The question: which of 11 films with (11-20) faces that contain silicon has a work function of 5.066 eV, within 0.060 eV? The work function is calculated with PBEsol in VASP, for one candidate at a time. Earlier calculations give the mean nearest-neighbour distance of each candidate. They are listed below.

```json
[
  {"candidate": "CaSi2(11-20)", "crystal structure": "R-3m", "film": "5.8 Å", "mean nearest-neighbour distance (Å)": 2.55},
  {"candidate": "NbSiC2(11-20)", "crystal structure": "R3m", "film": "9.6 Å", "mean nearest-neighbour distance (Å)": 1.91},
  {"candidate": "Co2NiSi6(11-20)", "crystal structure": "P-3m1", "film": "5.7 Å", "mean nearest-neighbour distance (Å)": 2.28},
  {"candidate": "Sr3Ca2Si10(11-20)", "crystal structure": "–", "film": "10 Å, Ca at the surface", "mean nearest-neighbour distance (Å)": 2.66},
  {"candidate": "BaSi2(11-20)", "crystal structure": "P6/mmm", "film": "12.3 Å", "mean nearest-neighbour distance (Å)": 2.71},
  {"candidate": "WSiC2(11-20)", "crystal structure": "P3m1", "film": "7.7 Å", "mean nearest-neighbour distance (Å)": 1.89},
  {"candidate": "TaSi2C3(11-20)", "crystal structure": "P3m1", "film": "7.9 Å", "mean nearest-neighbour distance (Å)": 1.87},
  {"candidate": "LaGaSi(11-20)", "crystal structure": "–", "film": "8 Å, Si at the surface", "mean nearest-neighbour distance (Å)": 2.70},
  {"candidate": "CoNiPt2Si2(11-20)", "crystal structure": "R3m", "film": "5.7 Å", "mean nearest-neighbour distance (Å)": 2.29},
  {"candidate": "Ga2CuSiN4(11-20)", "crystal structure": "P-6m2", "film": "8.0 Å", "mean nearest-neighbour distance (Å)": 1.83},
  {"candidate": "SnGeSiC(11-20)", "crystal structure": "P3m1", "film": "5.6 Å", "mean nearest-neighbour distance (Å)": 2.05}
]
```

Among films with (11-20) faces that contain silicon, a larger mean nearest-neighbour distance mostly goes with a smaller work function. We use this to choose the next candidate.

Our first choice is TaSi2C3(11-20). The calculation gives 4.287 eV. The value falls short. We choose Ga2CuSiN4(11-20) next, since its mean nearest-neighbour distance, 1.83 Å, is smaller. It gives 5.066 eV. This crystal meets the target of 5.066 eV. The search is complete.